Dependence of the lattice parameter a of BeSe (zinc blende) on pressure

We sought the pressure at which the lattice parameter a of BeSe (zinc blende) reaches 4.99 Å within 0.01 Å, using PBEsol calculations in Quantum ESPRESSO 7.5. Calculations are available only at the following settings: 0, 4, 8 and 12 GPa.

At 0 GPa, the calculation gives 5.13 Å.

Because pressure usually shortens the lattice parameters, a value that is too high indicates on which side the target lies. The next run was therefore made at 4 GPa and yielded 5.05 Å.

The straight line through the last two points meets the target at roughly 7.0 GPa. We therefore ran 8 GPa, the nearest available setting, and obtained 4.99 Å.

The result is within the tolerance, so no further runs were required.